Finding a match for a given surface energy in films that contain gallium

Search among 13 films that contain gallium for a surface energy of 0.742 J/m², tolerance 0.060 J/m². Method: PBE in VASP, one candidate per run. The candidates and their mean nearest-neighbour distance, as found in earlier calculations, are as follows.

| candidate | crystal structure | film | mean nearest-neighbour distance (Å) |
|---|---|---|---|
| GaInAs2(11-20) | R3m | 4.2 Å | 2.49 |
| GaN(110) | zinc blende | 4.8 Å | 1.89 |
| GaAlN2(11-20) | R-3m | 5.9 Å | 1.93 |
| GaP(110) | zinc blende | 17.5 Å | 2.37 |
| Ga4InSb2As3(010) | Imm2 | 6.4 Å | 2.57 |
| Ga2PN(11-20) | R3m | 3.6 Å | 1.98 |
| GaInN2(010) | Pmc2_1 | 17.7 Å | 2.01 |
| GaSe(11-20) | NiAs type | 7.7 Å | 2.60 |
| MgGaInO4(11-20) | R3m | 6.8 Å | 1.97 |
| Al2Ga2AsP3(11-20) | R3m | 5.9 Å | 2.37 |
| Ga2SbP(11-20) | P3m1 | 4.1 Å | 2.40 |
| AlGa2P3(11-20) | P3m1 | 7.8 Å | 2.35 |
| Al2GaSb3(010) | Imm2 | 19.8 Å | 2.69 |

Guide for the choice: among films that contain gallium, a larger mean nearest-neighbour distance has mostly come with a lower surface energy in earlier results.

We start with Al2GaSb3(010). Result: 0.567 J/m². Too low. Next is a crystal with a smaller mean nearest-neighbour distance: GaSe(11-20), at 2.60 Å. It gives 0.051 J/m². For GaSe(11-20) the result moved away from the target. The mean nearest-neighbour distance is a rough guide only. We continue. With the result below the target, we turn to a smaller mean nearest-neighbour distance. The candidate AlGa2P3(11-20) has a mean nearest-neighbour distance of 2.35 Å and gives 0.784 J/m². This is the crystal in question, and the search is done.